The task is to find the strain along [001] under uniaxial stress that gives HfPtSi (half-Heusler) a mean nearest-neighbour distance of 2.6458 Å, to within 0.0004 Å. The mean nearest-neighbour distance is calculated with PBE in SIESTA. The settings open to calculation are 0, +1, +2 and +3 %.

Starting at 0 %, we obtain 2.6435 Å. The current value is too low. Since stretching a crystal usually moves its atoms apart, the setting should move accordingly. The next run uses +1 %. Its value is 2.6460 Å. The tolerance is satisfied. The search therefore ends. By interpolation, a value of precisely 2.6458 Å corresponds to about +0.92 %.